Which share of Pb replaced by Mg gives PbS (rock salt) a mean nearest-neighbour distance of 2.9616 Å, within 0.0200 Å? To find out, we ran PET-OMAD-S calculations in UPET 0.3.1 at several settings. Only the settings 0, 25, 50, 75 and 100 % were available for the runs.

Starting at 50 %, we obtain 2.8095 Å. That result is too low. To see which direction raises it, a second run is made at 75 %, giving 2.7126 Å. A straight line through the last two runs reaches the target at about 11 %. The nearest available setting is 0 %, which gives 2.9524 Å. Since this matches the target of 2.9616 Å within the tolerance, no further runs are needed.